It is to be determined at which pressure the lattice parameter c of AlIn7As6P2 (Pm) is 11.869 Å, with a tolerance of 0.020 Å. PBE calculations in VASP are used for this. Calculations can be carried out only at the following settings: 0, 2, 4 and 6 GPa.

A first run was made at 0 GPa, giving 12.137 Å.

With the value so far being too high, the search is moved towards 4 GPa, because pressure usually shortens the lattice parameters. This run gives 11.855 Å.

The result lies within the tolerance of the target, and no further runs are made. In total, two runs were required.

The setting that would give exactly 11.869 Å is estimated at about 3.80 GPa by interpolation between the runs.